Finding the right biaxial strain in the (001) plane for the density of PtSnTe2S2 (P2/m)

Our aim was to tune the biaxial strain in the (001) plane until the density of PtSnTe2S2 (P2/m) came within 0.010 g/cm³ of 7.145 g/cm³. All runs were done in VASP with PBEsol. The calculations could be done at -1.5, -0.75, 0, +0.75 and +1.5 % only.

The first run, at 0 %, gives 7.216 g/cm³. Since stretching a crystal usually lowers its density and our value was too high, it made sense to try +1.5 % next. That run gave 7.070 g/cm³.

A straight line through the last two runs reaches the target at about +0.73 %. The nearest setting we can use is +0.75 %, and it gives 7.141 g/cm³. This meets the target of 7.145 g/cm³ within the tolerance, which ends the search.

Here are all of the runs from this section, listed in the order they were carried out.

| strain (%) | density (g/cm³) |
|---|---|
| 0 | 7.216 |
| 1.5 | 7.070 |
| 0.75 | 7.141 |